HfMo (Cmmm): mean nearest-neighbour distance controlled by thickness of a film with (010) faces

The target is a mean nearest-neighbour distance of 2.772 Å for HfMo (Cmmm), to within 0.001 Å. The setting varied is thickness of a film with (010) faces, and each run uses SevenNet-l3i5 in SevenNet 0.13.0. The data cover the settings 7.4, 9.8, 12.3 and 14.7 Å and no others.

The first run, at 14.7 Å, gives 2.787 Å.

Too high a value at the very first setting, which lies at one end of the range, leaves settings on one side only. Of these, 12.3 Å is tried next and gives 2.781 Å.

Moving further in the same direction, to 9.8 Å, gives 2.771 Å.

With that, the result lies within the tolerance, and the search stops after three runs.